I looked for the biaxial strain in the (001) plane at which Cd4TeSe2S (Pm) has a volume per atom of 27.6 Å³, within 0.1 Å³. The runs used LDA in CP2K 2026.2. Keep in mind that the settings are limited to -2, -1, 0, +1 and +2 %.

First I tried 0 %. The result was 28.1 Å³. The value is too high. From physics, stretching a crystal usually gives it more volume. So the next run uses -2 %. The result is 27.6 Å³. This lies within the tolerance of the target. The search took two runs.